I sought, among 12 crystals of space group Ama2, a crystal with a band gap of 1.75 eV within 0.08 eV. The band gap was computed with HSE06@PBE in GPAW, one candidate at a time. The geometries come from an earlier relaxation with PBE.

For each candidate the mean atomic mass is already known. It is listed in the following table.

| candidate | mean atomic mass (u) |
|---|---|
| MgZnO2 | 30.4 |
| AlGaIn2N4 | 47.8 |
| Ca2SnS4 | 46.7 |
| LiGaSe2 | 58.7 |
| Sr2SnS4 | 60.3 |
| MgZnCd2Te4 | 103.1 |
| ZnGa2S4 | 47.6 |
| Zn4TeSe2S | 72.4 |
| CaCO3 | 20.0 |
| SnPb2S4 | 94.5 |
| MgSnO2 | 43.8 |
| MgZn2O3 | 33.8 |

In earlier results for crystals of space group Ama2, the mean atomic mass and the band gap have mostly moved in opposite directions, a higher mean atomic mass going with a smaller band gap. I follow this trend in picking the next candidate.

A first calculation, for Sr2SnS4, gives 3.42 eV. This is too high, so I turned to a crystal with a higher mean atomic mass: SnPb2S4, whose mean atomic mass is 94.5 u. It gives 2.43 eV. Too high. The next choice is therefore MgZnCd2Te4, with a higher mean atomic mass of 103.1 u. Its result is 1.71 eV. I stop here, since this crystal meets the target of 1.75 eV.